**Finding the biaxial strain in the (100) plane that sets the mean nearest-neighbour distance of Ti2CN (P4/mmm)**

The question is at which biaxial strain in the (100) plane the mean nearest-neighbour distance of Ti2CN (P4/mmm) reaches 2.1471 Å, within 0.0004 Å. Calculations with PBE in VASP 6.6.1 answer it. Runs are available only at 0, +0.5, +1 and +1.5 %.

At +1 %, the first run gives 2.1498 Å. So far the result is too high. Because stretching a crystal usually moves its atoms apart, the search moved to 0 %. That run gave 2.1441 Å. From a straight line through the last two runs, the target lies at about +0.53 %. At +0.5 %, the nearest setting, the result is 2.1472 Å. No further runs are needed. The tolerance is met.